## Targeting a given density within crystals that contain germanium

Among 10 crystals that contain germanium, a crystal with a density of 7.695 g/cm³, within 0.200 g/cm³, was sought. The density was calculated for one candidate at a time with r2SCAN in GPAW. The mean atomic mass of each candidate, known beforehand, is listed below.

```
candidate    structure  mean atomic mass (u)
Ge3C               R3m                 57.48
LiAg2Ge        Heusler                 73.83
ScRuGe2        Heusler                 72.82
Co4Si3Ge          P2_1                 49.08
Ti3TaSi2Ge2       Pmmm                 65.75
Ni2Ge         P6_3/mmc                 63.34
Ge3C5               Cm                 34.74
Li2GeN2         I4/mmm                 22.90
Si7Ge               R3                 33.65
TiMoSi3Ge         Amm2                 50.12
```

Within crystals that contain germanium, earlier results link a higher mean atomic mass to a higher density in most cases. The candidates were chosen on this basis.

First, Ti3TaSi2Ge2 was calculated. The result is 7.023 g/cm³.

To raise the result, a candidate with a higher mean atomic mass was selected: ScRuGe2, with 72.82 u. It gives 7.650 g/cm³.

This crystal meets the criterion, and the search stops here.